Sifting through films with (110) faces for a given minimum direct gap

Among 11 films with (110) faces, the aim is one with a minimum direct gap of 4.415 eV, give or take 0.200 eV. The minimum direct gap is calculated with r2SCAN in the unnamed code for one candidate after another.

Earlier calculations already give the mean nearest-neighbour distance of each candidate, as the table shows.

| candidate | crystal structure | film | mean nearest-neighbour distance (Å) |
|---|---|---|---|
| HfO2(110) | – | 11 Å, O at the surface | 2.0399 |
| Bi2SeO6(110) | Ccce | 5.3 Å | 1.8633 |
| InAgSe2(110) | I-42d | 13.1 Å | 2.5830 |
| LaTaO4(110) | Cmc2_1 | 11.4 Å | 1.9864 |
| ScPdSb(110) | half-Heusler | 4.4 Å | 2.5829 |
| In2GeTe(110) | I-42d | 4.5 Å | 2.6782 |
| InP(110) | zinc blende | 4.2 Å | 2.4860 |
| Li2SiO3(110) | Cmc2_1 | 13.7 Å | 1.6960 |
| LaNbO4(110) | C2/c | 4.9 Å | 1.9186 |
| PdAsSe(110) | P2_13 | 4.3 Å | 2.4040 |
| Ba2Sn3O8(110) | C2/m | 5.7 Å | 2.1124 |

Guided by earlier results for films with (110) faces, the search relies on the finding that those with a larger mean nearest-neighbour distance mostly show a smaller minimum direct gap.

The first candidate is InP(110), and its minimum direct gap comes out as 2.208 eV.

Below the target, then. Next in line is HfO2(110), chosen for its smaller mean nearest-neighbour distance of 2.0399 Å, and it gives 4.479 eV.

This is the crystal the search was looking for, found after two runs.